At which pressure does the band gap of KHF2 (I4/mcm) reach 7.9 eV, within 0.1 eV? Calculations with PBEsol in Quantum ESPRESSO answer this. The choice of setting is limited to 0, 4, 8 and 16 GPa.

The calculation at 0 GPa comes first. It gives 7.1 eV. The first run sat at an end of the range. Its value was too low. So only the settings on one side are left. We try 4 GPa next and get 7.6 eV.

A straight line through the last two runs reaches the target at about 6.4 GPa. The nearest available setting is 8 GPa. It gives 7.9 eV. This is within the tolerance. The search ends.